Progress on adjusting biaxial strain in the (10-10) plane to bring the density of LiTaO3 (R3c) to a target value

For LiTaO3 (R3c), the task is to tune the biaxial strain in the (10-10) plane until the density is 7.53 g/cm³, within 0.02 g/cm³. Each setting is calculated with PBEsol in the unnamed code. The available settings are -1.6, -0.8, 0, +0.8 and +1.6 %, and any answer must come from this list.

At 0 %, the starting point, the result is 7.46 g/cm³. Our current value was too low. Physics helps here: stretching a crystal usually lowers its density. That fixes the side of the next setting, -0.8 %, and the run there gave 7.54 g/cm³. The value is within the tolerance, and we stopped the search at this point, after two runs in total.